### On the thickness of a film with (10-10) faces at which InN (wurtzite) attains a set minimum direct gap

For InN (wurtzite), the thickness of a film with (10-10) faces is varied until the minimum direct gap equals 0.985 eV within 0.030 eV. All runs use HSEsol in the unnamed plane-wave code. Structures were relaxed beforehand with PBEsol, not with the method used here. Runs can be performed at the following settings only: 6.1, 9.2, 12.3 and 15.3 Å.

A first run at 15.3 Å gives 0.808 eV. The result from the first run, made at one end of the settings, is too low. The search is thus confined to one side, and 12.3 Å follows. The value obtained is 0.871 eV. The direction was right, the step too short. The next run, at 9.2 Å, gives 0.999 eV. With this, the target of 0.985 eV is matched within the tolerance. The search ends here.